The goal is a crystal with an effective electron mass of 0.55 mₑ, within 0.04 mₑ, from a pool of 13 crystals of three elements. Calculations with PBEsol, run in VASP, check the candidates one by one.

The table shows the band gap for every candidate, taken from earlier calculations.

```
candidate  structure  band gap (eV)
GeSn2N4        I-42d          0.695
Al3InSe6          Cm          0.901
Cs2SnCl6       Fm-3m          2.613
Cd3PbS4          R3m          1.279
ZrSiO4      P2_12_12          3.057
ScBN2          P-4m2          0.513
LaTlSe2         R-3m          1.435
HfSiO4         I-4m2          4.053
MgRh2O4       spinel          1.048
ZrSnO4          Cmmm          2.120
CdPbTe2         P3m1          0.696
SrMgSe2         R-3m          2.147
AlInAs2           Cm          0.582
```

A pattern from earlier results for crystals of three elements helps here: those whose band gap is larger mostly have an effective electron mass that is larger.

The search starts with ZrSnO4, whose effective electron mass turns out to be 0.37 mₑ. The value is below the target, so the next choice is SrMgSe2, with a larger band gap of 2.147 eV, and it gives 0.40 mₑ. The result lies below the target. We move to a crystal with a larger band gap, Cs2SnCl6 (2.613 eV), and get 0.55 mₑ. The value lies within the tolerance, which makes this crystal the answer to the search.